For SiO2 (P3_121), the strain along [0001] under uniaxial stress is sought at which the transverse strain equals 0.13 % to within 0.02 %. The calculations use SevenNet-l3i5 in SevenNet. Runs can be carried out at the following settings only: -2, -1, +1 and +2 %.

The first run, at −2 %, gives 0.23 %.

The value obtained is too high. Physically, a crystal that is stretched in one direction usually shrinks across it. The search accordingly proceeds to −1 %, with a result of 0.12 %.

This value meets the tolerance, and no further runs are needed.

For exactly 0.13 %, interpolation between the runs gives a setting of about −1.09 %.